# Shear strain between [001] and [010] as a route to a target maximum zone-centre phonon frequency without LO shift in MgAlSe2I (P2/m)

Which shear strain between [001] and [010] gives MgAlSe2I (P2/m) a maximum zone-centre phonon frequency without LO shift of 381.32 cm⁻¹, within 2.00 cm⁻¹, is determined here by calculations with PBEsol in VASP. Runs could be performed at 0, +1.8, +3.6 and +5.4 % and at no other settings.

To begin with, a run at +5.4 % gives 398.15 cm⁻¹. With the first run placed at the extreme end of the range and its result too high, the search could only move in one direction. +3.6 % was therefore tried next, giving 386.66 cm⁻¹. The direction was right, the distance not. At +1.8 %, further along, the value is 377.48 cm⁻¹. Between +1.8 % and +3.6 %, which are neighbours among the available settings, the target of 381.32 cm⁻¹ is crossed, yet both results miss the tolerance. Of these, +1.8 % comes closest at 377.48 cm⁻¹. Linear interpolation places the target near +2.6 %.

Below, each of the runs described in this section is listed in the order in which it was made.

| strain (%) | max. phonon at Γ, no LO shift (cm⁻¹) |
|---|---|
| 5.4 | 398.15 |
| 3.6 | 386.66 |
| 1.8 | 377.48 |